Finding the thickness of a film with (110) faces that gives Al2Ru (I4/mmm) a chosen work function

Task: find the thickness of a film with (110) faces that gives Al2Ru (I4/mmm) a work function of 4.582 eV, within 0.004 eV. The answer comes from PBE calculations done in CP2K 2026.2. Before these calculations, the structures had been relaxed with r2SCAN. Only 4.5, 8.9, 13.4 and 17.8 Å are possible as settings for the runs.

The search starts at 8.9 Å. The result is 4.599 eV.

The value lies above the target. Since the direction is not yet known, a second run follows at 17.8 Å. It gives 4.574 eV.

The target lies between the results at 8.9 Å and 17.8 Å, so the next run is at 13.4 Å, between them. It gives 4.583 eV.

That lies within the tolerance around the target of 4.582 eV. The search stops here.